### Which of the crystals of space group P3m1 has the wanted density

Find which of 9 crystals of space group P3m1 has a density within 0.200 g/cm³ of 3.877 g/cm³. Each candidate is calculated in turn, using LDA in VASP 6.6.1.

Known values of mean atomic mass for the candidates:

```
candidate   mean atomic mass (u)
Si7GeSnC7                     30
TaNbVC3                       60
Si7SnC8                       26
YAlN2                         36
Sn3Se2S4                      71
Mg5CdSe6                      59
MgHfN2                        58
Al2GaSbAs2                    66
Al3AsP2                       36
```

We are guided by earlier results for crystals of space group P3m1: where the mean atomic mass is higher, the density is mostly higher as well. First, TaNbVC3: 9.864 g/cm³. The value is too high. Moving to a lower mean atomic mass, Si7GeSnC7 (30 u) gives 4.133 g/cm³. From the last two results, a straight line places the target at about 29 u in mean atomic mass. We take Si7SnC8 (26 u) and obtain 3.934 g/cm³. That matches the target within the tolerance, and the search is complete after three runs.